We look for a crystal with an elastic constant C11 of 262 GPa, allowing 7 GPa, among 9 crystals that contain palladium. One candidate at a time is calculated with MACE-MPA-0 in MACE 0.3.16.

The table below lists the formation energy of each candidate, taken from earlier calculations.

| candidate | formation energy (eV/atom) |
|---|---|
| Pd3Pt3Sb2 (I-4m2) | −0.3082 |
| BaLiPdH3 (P6_3/mmc) | −0.4687 |
| Mn2Co3Pd3 (P-4m2) | −0.0391 |
| Fe3Pd2 (R-3m) | 0.0496 |
| Ni5Pd (P-3m1) | 0.0732 |
| Ag2Pd7Sn3 (P3m1) | −0.3770 |
| SrPd2AsP (I4mm) | −0.7949 |
| ZnCo3Ni3Pd (P4mm) | −0.0261 |
| Fe2PdIr (P4/mmm) | −0.0233 |

Earlier data on crystals that contain palladium show a tendency that helps here. Those with a higher formation energy mostly also have a higher elastic constant C11, and the next candidate is chosen accordingly. The first calculation, for BaLiPdH3, gives an elastic constant C11 of 73 GPa. The result falls short, and the next choice is Ni5Pd, whose formation energy of 0.0732 eV/atom is higher. It yields 313 GPa. A linear estimate from the last two results places the target near a formation energy of −0.0420 eV/atom. The closest remaining candidate is Mn2Co3Pd3, at −0.0391 eV/atom. It gives 200 GPa. The last two points, on a straight line, reach the target at a formation energy near 0.0225 eV/atom. The nearest candidate still untried is Fe3Pd2 (0.0496 eV/atom), which gives 243 GPa. The search stops here without a result. Applied to the results so far, the rule used in this search narrows the formation energy of the wanted crystal to the interval from 0.0496 eV/atom to 0.0732 eV/atom. No untried candidate lies in that interval. The closest computed value is 243 GPa, which is that of Fe3Pd2.